## Value of the share of K replaced by Rb for a chosen transverse speed of sound in KH (rock salt)

The transverse speed of sound of KH (rock salt) should reach 1.814 km/s, within 0.050 km/s. The share of K replaced by Rb needed for this is found from PBEsol calculations in Quantum ESPRESSO 7.5. Calculations are available only at the following settings: 0, 25, 50, 75 and 100 %.

The run at 0 % comes first and gives 2.724 km/s. A value that is too high at an extreme setting leaves one direction open. The search moves to 25 %, which gives 2.382 km/s. The last two runs, joined by a straight line, meet the target at about 67 %. The run at 75 %, the nearest available, gives 1.959 km/s. A linear estimate from the last two runs points to about 92 %. The closest setting available is 100 %, which gives 1.817 km/s. The result meets the target of 1.814 km/s within the tolerance, so no further run is needed. The search took four runs.